Finding the pressure that gives ZrHfW2Mo2 (Imm2) a chosen lattice parameter c

What pressure gives ZrHfW2Mo2 (Imm2) a lattice parameter c of 7.44 Å, within 0.01 Å? PBEsol calculations in VASP 6.6.1 provide the answer. Calculations are available only at 0, 3, 6 and 9 GPa.

Starting at 0 GPa, the value is 7.54 Å.

So far the result is too high, and pressure usually shortens the lattice parameters. The search therefore continues with 6 GPa, giving 7.47 Å.

The last two runs, joined by a straight line, point to about 8.6 GPa. At 9 GPa, the nearest available setting, the value is 7.44 Å.

This meets the target of 7.44 Å within the tolerance after three runs.